**Search for the pressure that gives Ge3SO6 (Cmcm) a target band gap**

The question is at which pressure the band gap of Ge3SO6 (Cmcm) reaches 3.103 eV, within 0.003 eV. Calculations with r2SCAN+rVV10 in VASP 6.6.1 answer it. Structures were not relaxed in this step. They had been relaxed beforehand with rev-vdW-DF2. Runs are possible only at the following settings: 0, 1, 2 and 4 GPa.

Run 1: 2 GPa. Result: 3.064 eV. This is below the target. A second point is needed to see the trend. It is taken at 4 GPa and gives 2.966 eV. By a straight line through the last two points, the target lies near 1.2 GPa. 1 GPa is the nearest setting available. It yields 3.104 eV. The tolerance is met. The search concludes with three runs in total.